Our goal here: a volume per atom of 17.44 Å³ for W2SeS3 (Cm), within 0.05 Å³, by choosing the right pressure. All runs are done with PBE+D3(BJ) in the unnamed code. The available settings are 0, 1, 2, 3 and 4 GPa. Nothing in between can be computed.

The first run, at 0 GPa, gives 18.03 Å³. A value that is too high has to be corrected, and because pressure lowers the volume per atom, the correction means going to 1 GPa. That run gives 17.70 Å³. Fitting a straight line to the last two points gives about 1.8 GPa. The closest setting we can use is 2 GPa, with a result of 17.42 Å³. We stop at 2 GPa, where the value of 17.42 Å³ meets the target. In total we made three runs.